# Finding the share of P replaced by As that gives Al2In2SbP3 (Amm2) a wanted mean nearest-neighbour distance

At which share of P replaced by As does the mean nearest-neighbour distance of Al2In2SbP3 (Amm2) reach 2.481 Å, within 0.004 Å? To answer this, calculations with PBEsol in VASP 6.6.1 are run at several settings. In answering it, we can draw only on calculations at 0, 33.3, 66.7 and 100 %, the settings at which runs are possible.

We begin at 100 %, where the calculation yields 2.543 Å. The first run already used a setting at one end of the available range, and its value came out too high. Only settings on one side of it are therefore left to try, so the search moves on to 66.7 %, which gives 2.504 Å. The linear estimate based on the two most recent runs is about 47 %. Since 33.3 % is the nearest setting available, we calculate there and find 2.479 Å. This meets the target: at 33.3 % the result is 2.479 Å, reached after three runs in all.